We search 13 films with (001) faces for a band gap of 3.1 eV, within 0.2 eV, calculating one candidate at a time with r2SCAN+D3(BJ)-ATM in the unnamed plane-wave code. The following table gives the mean nearest-neighbour distance of every candidate, as found in earlier calculations.

<table>
<tr><th>candidate</th><th>crystal structure</th><th>film</th><th>mean nearest-neighbour distance (Å)</th></tr>
<tr><td>TaAlO4(001)</td><td>C2/m</td><td>6.1 Å</td><td>1.8592</td></tr>
<tr><td>Li2TiF6(001)</td><td>P4_2/mnm</td><td>13.6 Å</td><td>1.8850</td></tr>
<tr><td>PdGe(001)</td><td>Pnma</td><td>6.2 Å</td><td>2.4795</td></tr>
<tr><td>RuSi(001)</td><td>P2_13</td><td>11.8 Å</td><td>2.3914</td></tr>
<tr><td>HfTiN2(001)</td><td>Pmmn</td><td>10.5 Å</td><td>2.1593</td></tr>
<tr><td>SiO2(001)</td><td>P4_2/mnm</td><td>8.1 Å</td><td>1.6850</td></tr>
<tr><td>HfN(001)</td><td>rock salt</td><td>18.2 Å</td><td>2.2240</td></tr>
<tr><td>NbGaO4(001)</td><td>P2/c</td><td>12.4 Å</td><td>1.8935</td></tr>
<tr><td>LaScO3(001)</td><td>Pnma</td><td>8.5 Å</td><td>2.1174</td></tr>
<tr><td>Zr5Si5S4O16(001)</td><td>–</td><td>13 Å, S at the surface</td><td>1.7907</td></tr>
<tr><td>BeAu(001)</td><td>P2_13</td><td>7.0 Å</td><td>2.3572</td></tr>
<tr><td>YSc2N3(001)</td><td>Cmcm</td><td>7.0 Å</td><td>2.2082</td></tr>
<tr><td>ThGeO4(001)</td><td>I4_1/a</td><td>14.3 Å</td><td>1.8636</td></tr>
</table>

Among films with (001) faces, a larger mean nearest-neighbour distance has mostly gone together with a smaller band gap in earlier results. This trend, which we apply only within films with (001) faces, guides our choice.

The search starts with TaAlO4(001), for which the result is 4.9 eV.

That is too high, so the next candidate should have a larger mean nearest-neighbour distance: HfTiN2(001), with 2.1593 Å, which gives 0.0 eV.

A straight line through the last two results puts the target at a mean nearest-neighbour distance of about 1.9694 Å. Of the candidates left, NbGaO4(001) comes nearest with 1.8935 Å, and it gives 3.1 eV.

We have therefore found the crystal in question and can stop here.